Pressure as a control on the lattice parameter c of CdTe (wurtzite)

We ask at which pressure the lattice parameter c of CdTe (wurtzite) reaches 7.3470 Å, within 0.0080 Å, and answer this with Stillinger-Weber calculations in LAMMPS. It should be kept in mind that the calculations were restricted to 0, 0.5, 1, 1.5 and 2 GPa.

The first run, at 0.5 GPa, gives 7.4693 Å. The current value is too high, and the physics offers a clear guide here: pressure usually shortens the lattice parameters. Following this, the search turns to 1.5 GPa, where the value is 7.3884 Å. The last two runs, joined by a straight line, point to roughly 2.01 GPa. At 2 GPa, the closest setting available, the value is 7.3524 Å. With the result now inside the tolerance, the search ends. It required three runs in all.